Which of the crystals that contain sulfur has the wanted maximum zone-centre phonon frequency without LO shift?

To find which of 12 crystals that contain sulfur has a maximum zone-centre phonon frequency without LO shift of 215.58 cm⁻¹ within 9.00 cm⁻¹, we run SevenNet-l3i5 calculations in SevenNet, one candidate at a time.

From earlier calculations, we have the following values of mean nearest-neighbour distance for the candidates.

| candidate | structure | mean nearest-neighbour distance (Å) |
|---|---|---|
| Hg4SeS3 | P3m1 | 2.62 |
| ZnCdHgS3 | Imm2 | 2.48 |
| GeSn4S5 | I4/mmm | 2.79 |
| Re3MoTe4S4 | R3m | 2.50 |
| Na4SrCS | P-6m2 | 2.69 |
| Cu2SiS3 | Cmc2_1 | 2.18 |
| ErAgSO | I-4m2 | 2.46 |
| Li2TaNbS6 | R3 | 2.39 |
| Zn5Hg2TeS6 | R3m | 2.42 |
| Mg3Se2S | Imm2 | 2.51 |
| PbS | rock salt | 3.00 |
| Fe3Se2S | P-3m1 | 2.37 |

Earlier results for crystals that contain sulfur show that those with a larger mean nearest-neighbour distance mostly have a lower maximum zone-centre phonon frequency without LO shift, which helps guide the choice here. The search opens with ZnCdHgS3, and its maximum zone-centre phonon frequency without LO shift is 281.28 cm⁻¹. That is too high, so we turn to a crystal with a larger mean nearest-neighbour distance: Hg4SeS3, whose mean nearest-neighbour distance is 2.62 Å. It gives 259.91 cm⁻¹. A straight line through the last two results puts the target at a mean nearest-neighbour distance of about 2.91 Å. Of the remaining candidates, PbS (3.00 Å) comes closest, and it gives 35.57 cm⁻¹. The last two results, joined by a straight line, suggest a mean nearest-neighbour distance of about 2.70 Å. The closest remaining match is Na4SrCS, with 2.69 Å, giving 274.79 cm⁻¹. A linear estimate through the two most recent results gives a mean nearest-neighbour distance of about 2.77 Å. Of the candidates still available, GeSn4S5 lies nearest at 2.79 Å, and its result is 217.77 cm⁻¹. That makes it the crystal the search was after, and it ends after five runs.